**The biaxial strain in its plane at which MoSeS (single layer) reaches a desired minimum direct gap**

At which biaxial strain in its plane does the minimum direct gap of MoSeS (single layer) reach 1.545 eV, within 0.010 eV? Calculations with r2SCAN in the unnamed plane-wave code answer this. We can compute the crystal only at 0, +1, +2 and +3 %.

The search opens at 0 % with a result of 1.648 eV. No setting lies past the first one, and that first run gives a value that is too high. The search therefore turns to the remaining side and tries +1 %, which produces 1.541 eV. That meets the target of 1.545 eV within the tolerance, so no further runs are needed.